For WMo3Se4S4 (P3m1), the biaxial strain in the (0001) plane is sought at which the minimum direct gap amounts to 1.29 eV, with a tolerance of 0.03 eV. Calculations with r2SCAN+rVV10 in VASP 6.6.1 serve to find it. The structures used here had previously been relaxed with r2SCAN+D3(BJ). The settings open to calculation are restricted to -2, -1, 0, +1 and +2 %.

At 0 %, the first run yields 1.01 eV. The result lies below the target, and one run does not indicate the direction of change. A second run is therefore made at +2 %, giving 0.78 eV. From a straight line through the two most recent results, the target is expected at about −2.4 %. At −2 %, the closest setting available, 1.29 eV is obtained. This value lies within the tolerance of the target, so the search is concluded after three runs.